Calculations with PET-MAD-S 1.6 in UPET 0.3.1 are used to find at which biaxial strain in the (10-10) plane the volume per atom of GaAsO4 (P3_121) comes to 13.62 Å³, within 0.02 Å³. Calculations can be done at -0.8, 0, +0.8 and +1.6 % only.

At 0 %, the first run gives 13.75 Å³.
The last result is too high, and stretching a crystal usually gives it more volume. The next setting is −0.8 %. It yields 13.63 Å³.
This lies within the tolerance. The search stops here, after two runs.